Among 13 crystals that contain barium, we look for a density of states near the Fermi level of 1.1 states/eV per atom within 0.1 states/eV per atom. Candidates are run one after another with r2SCAN+rVV10 in the unnamed code. For each candidate, the mean nearest-neighbour distance from earlier calculations is as follows.

| candidate | mean nearest-neighbour distance (Å) |
|---|---|
| Ba2Bi2Te5 (P-3m1) | 3.24 |
| Ba2TaRuO6 (Fm-3m) | 2.17 |
| Ba2TiTaO6 (Fm-3m) | 2.18 |
| BaFe2As2 (I4/mmm) | 2.51 |
| Ba2TaBiO6 (P4/mmm) | 2.25 |
| BaCaSi4 (P-3m1) | 2.66 |
| Ba3Co (Cmmm) | 2.98 |
| Ba3Ni (Cmmm) | 3.05 |
| Ba3Cu (Cmmm) | 3.19 |
| BaZn4Si3 (P4/mmm) | 2.63 |
| Ba2N (R-3m) | 2.74 |
| Ba2CuO3 (Immm) | 2.19 |
| BaNi3O4 (Cmmm) | 1.97 |

For crystals that contain barium, earlier results mostly pair a larger mean nearest-neighbour distance with a higher density of states near the Fermi level. Candidates are picked with this in mind.

For Ba3Ni, the first candidate, the result is 0.7 states/eV per atom.

With the result too low, we turn to Ba2Bi2Te5, which has a larger mean nearest-neighbour distance (3.24 Å). Result: 1.1 states/eV per atom.

Here the search ends, since this is the crystal that was looked for.